**Locating the strain along [100] under uniaxial stress at which ZrIn2F6 (C2/m) reaches a target electronic permittivity**

Search over strain along [100] under uniaxial stress for ZrIn2F6 (C2/m). Goal: electronic permittivity 3.318 ± 0.004. Each run uses PBEsol in the unnamed plane-wave code. The available settings are limited to -2, -1, 0, +1 and +2 %.

The first run, at 0 %, gives 3.340.
The result exceeds the target, but one point does not fix the direction. Second run at +1 %: 3.321.
This meets the target of 3.318 within tolerance, so no further runs are needed.